At what biaxial strain in the (100) plane does Al4Sb2AsP (Cm) have a volume per atom of 25.346 Å³, to within 0.050 Å³? I find out with calculations in MACE 0.3.16, using MACE-MPA-0+D3(BJ). Only the settings -1, 0, +1 and +2 % are open to calculation.

Beginning with 0 %, I get 24.694 Å³. Because stretching a crystal usually gives it more volume, a value that is too low tells me which side to search. I choose +1 % and obtain 25.015 Å³. Drawing a straight line through the two latest results, I expect the target at roughly +2.0 %. The nearest setting I can use is +2 %. It gives 25.344 Å³. This is within the tolerance, so I stop here.

All runs mentioned above appear in the following table in the order of their making.

| strain (%) | volume per atom (Å³) |
|---|---|
| 0 | 24.694 |
| 1 | 25.015 |
| 2 | 25.344 |